I search 10 crystals of space group P4/mmm for a density of states near the Fermi level of 0.24 states/eV per atom, allowing 0.02 states/eV per atom. One candidate at a time, I compute the density of states near the Fermi level with LDA in Quantum ESPRESSO. All structures were first relaxed with PBEsol, and I used them as they were. I use the known mean atomic mass of the candidates, given in the following table.

```
candidate  mean atomic mass (u)
Al2CoNi                      43
CuAu                        130
Sr2TiNbO6                    41
BaTi2PbS6                    63
TiNbRu2                      86
HfTaPb2O6                    87
NiCu2Ru                      72
Zr2CN                        52
MnFePd6                      94
OsTcO6                       48
```

Earlier results for crystals of space group P4/mmm show that those with a higher mean atomic mass mostly have a higher density of states near the Fermi level. I use this to choose the next candidate.

I begin with CuAu and get a density of states near the Fermi level of 0.31 states/eV per atom.

The value is too high, so the next candidate is MnFePd6, with a lower mean atomic mass of 94 u. It yields 0.77 states/eV per atom.

The result for MnFePd6 moved away from the target, against the rule of thumb. So the mean atomic mass is not all that counts, and I continue the search. To bring the value down I need a lower mean atomic mass, so I calculate Zr2CN (52 u) and find 0.25 states/eV per atom.

This crystal meets the requirement, and the search ends.